**A target mean nearest-neighbour distance among crystals of four elements**

Which of 11 crystals of four elements has a mean nearest-neighbour distance of 2.179 Å, within 0.020 Å? We answer this one candidate at a time. Each calculation uses PET-OMat-S in UPET 0.3.1. The table below lists the known mean atomic mass of each candidate.

```
candidate               mean atomic mass (u)
Cs2AuPtO6 (Fm-3m)                      75.39
ZrV2IrSi4 (Pm)                         62.21
KScHf2O6 (P4/mmm)                      53.70
K6ZnCdH10 (I-42m)                      23.47
HfNb2CrC4 (R3m)                        58.04
ZnAlPdPt5 (I2_12_12_1)                146.77
Zr2HfCN2 (Imm2)                        66.83
Zr2HfCrF12 (R-3m)                      40.06
AlGaBP3 (C222_1)                       33.41
ZrTiW2Si4 (Pmm2)                       77.39
MnFeC2O6 (R-3)                         23.08
```

For crystals of four elements, mean atomic masses and mean nearest-neighbour distances mostly rise together in earlier results. So a higher mean atomic mass points to a larger mean nearest-neighbour distance. The choice follows this rule. The first calculation is for HfNb2CrC4. It yields 2.203 Å. The result lies above the target. So we move to a lower mean atomic mass. Zr2HfCrF12, with 40.06 u, gives 2.047 Å. The last two results define a straight line. It reaches the target at a mean atomic mass of roughly 55.27 u. The nearest candidate left is KScHf2O6, at 53.70 u, which gives 2.182 Å. This crystal is the one we were looking for. The search ends.